Target: an effective hole mass of 2.0 mₑ ± 0.1 mₑ, sought among 10 crystals of three elements. Each candidate is a separate r2SCAN calculation in VASP 6.6.1.

Previous calculations supply the minimum direct gap of each candidate, shown in the table that follows.

| candidate | structure | minimum direct gap (eV) |
|---|---|---|
| ScGa5N6 | P-4m2 | 2.318 |
| K3PCl6 | Fm-3m | 3.244 |
| Y2Te2Se | P-6m2 | 1.729 |
| Sc5Al3N8 | P3m1 | 2.318 |
| Si7SnC8 | P3m1 | 2.851 |
| MgCd5S6 | Cm | 1.882 |
| Pb4IBr7 | Cm | 3.049 |
| LaPtSb | half-Heusler | 0.311 |
| Na5Cl4F | I4/mmm | 5.042 |
| Mg3ZnSe4 | P-43m | 2.805 |

The choice was guided by earlier results for crystals of three elements: where the minimum direct gap is larger, the effective hole mass is mostly larger as well.

Y2Te2Se is calculated first and gives 0.2 mₑ.

Too low. Moving to a larger minimum direct gap, the search takes Na5Cl4F, at 5.042 eV, which returns 2.0 mₑ.

This crystal is therefore the one sought, and the search ends here.